Among 10 crystals of space group R-3, the aim is to find a crystal with a volume per atom of 9.349 Å³, within 0.500 Å³. Each candidate is calculated in turn, using r2SCAN in VASP.

Already known for every candidate, the mean atomic mass is given in the following table.

| candidate | mean atomic mass (u) |
|---|---|
| MgGeO3 | 28.99 |
| LaMnO3 | 48.37 |
| Mn3TeO6 | 38.84 |
| AlInSe3 | 75.74 |
| Zr3Hf3AlGe | 113.59 |
| TaV6N7 | 41.76 |
| Ba2SrWO6 | 64.21 |
| Zr3Hf3AlSn | 119.35 |
| La2ZnNiO6 | 49.79 |
| Ba2BiSbO6 | 70.14 |

Since, among crystals of space group R-3, the volume per atom has mostly been larger where the mean atomic mass is higher, the workflow takes this into account when choosing the next candidate. The first candidate is Zr3Hf3AlSn, whose volume per atom comes out as 21.418 Å³. Since the result lies above the target, a crystal with a lower mean atomic mass is taken next: LaMnO3, at 48.37 u, which gives 12.019 Å³. With the last result too high, MgGeO3 is chosen next for its lower mean atomic mass of 28.99 u. Its calculation gives 9.691 Å³. Since the result lies within the tolerance around the target of 9.349 Å³, this crystal is the one sought, and the search is complete.